Which of 10 films with (11-20) faces has an electron affinity of 3.951 eV, within 0.050 eV? To answer this, PBEsol calculations in GPAW 26.7.0 were run for one candidate at a time. The geometries came from an earlier relaxation with LDA.

For reference, the candidates' band gaps from earlier calculations were as follows.

```
candidate       crystal structure    film  band gap (eV)
Cd2TeSe(11-20)               P3m1   6.6 Å          1.761
Al2AsP(11-20)                P3m1   9.8 Å          1.634
CsICl2(11-20)                R-3m   9.0 Å          2.038
LiGaO2(11-20)                R-3m   7.2 Å          2.587
Al2GaP3(11-20)               P3m1   3.8 Å          2.096
Ga2SbP(11-20)                 R3m   8.1 Å          0.869
MnCdTe2(11-20)              P-3m1   4.1 Å          0.464
HfSiC2(11-20)                P3m1  10.0 Å          1.347
InCuPI(11-20)                 R3m   6.2 Å          0.732
ZnCdO2(11-20)                 R3m   6.6 Å          0.903
```

For films with (11-20) faces, earlier results indicated that the electron affinity was mostly smaller when the band gap was larger. Candidates were picked on that basis.

1. The search began with HfSiC2(11-20), which gave 2.454 eV.
2. The result lay below the target. The next candidate, MnCdTe2(11-20), had a smaller band gap (0.464 eV) and gave 4.514 eV.
3. Linear estimate of the band gap at the target: about 0.705 eV. Nearest remaining candidate: InCuPI(11-20) (0.732 eV). Result: 4.100 eV.
4. A linear estimate from the last two results placed the target near a band gap of 0.828 eV. The closest candidate left was Ga2SbP(11-20), at 0.869 eV, which gave 3.933 eV.

This was the crystal sought, and the search for 3.951 eV ended after four runs.